The task is to find the biaxial strain in its plane at which Ge2SeS (single layer) has an ionisation energy of 4.83 eV, within 0.03 eV, using WC calculations in SIESTA 5.4.2. Here the choice is restricted: a run can be set up at 0, +1, +2 and +4 %, but nowhere else.

The first run, at +4 %, gives 5.10 eV.

With the first run at a limit of the range and its value too high, the remaining candidates all lie on one side. Trying +2 % next gives 4.84 eV.

Done: +2 % gives 4.84 eV, which meets the target after two runs.